We want to find, among 10 sheets that contain bismuth, one whose electron affinity is 4.434 eV to within 0.020 eV. Each candidate is calculated in turn with r2SCAN+D3(BJ) in GPAW. The following table gives the mean nearest-neighbour distance of the candidates, as found in earlier calculations.

<table>
<tr><th>candidate</th><th>form</th><th>mean nearest-neighbour distance (Å)</th></tr>
<tr><td>BiClO</td><td>single layer</td><td>2.56</td></tr>
<tr><td>Bi2S3</td><td>parallel, S over S</td><td>2.77</td></tr>
<tr><td>Bi2Se3</td><td>single layer</td><td>2.89</td></tr>
<tr><td>Bi2Te3</td><td>2 layers</td><td>3.09</td></tr>
<tr><td>BiSbTe2Se</td><td>single layer</td><td>2.97</td></tr>
<tr><td>Bi2TeSe2</td><td>single layer</td><td>2.94</td></tr>
<tr><td>BiSbTeSe2</td><td>2 layers</td><td>2.90</td></tr>
<tr><td>BiSbTe3</td><td>single layer</td><td>3.05</td></tr>
<tr><td>Bi2Te2S</td><td>turned 180°, Te over S</td><td>3.01</td></tr>
<tr><td>SrBiS2F</td><td>2 layers</td><td>2.55</td></tr>
</table>

For sheets that contain bismuth, a larger mean nearest-neighbour distance mostly goes with a smaller electron affinity, as earlier results show. We use this to choose among the candidates.

The first candidate is BiSbTe3, and its electron affinity comes out as 4.244 eV.

Since the result is too low, we move to Bi2TeSe2, whose mean nearest-neighbour distance of 2.94 Å is smaller. Its result is 4.681 eV.

From a linear estimate based on the last two candidates, a mean nearest-neighbour distance of about 3.00 Å should meet the target. The nearest remaining crystal is Bi2Te2S, with 3.01 Å, and its result is 4.446 eV.

It matches the target of 4.434 eV, and the search stops with this crystal.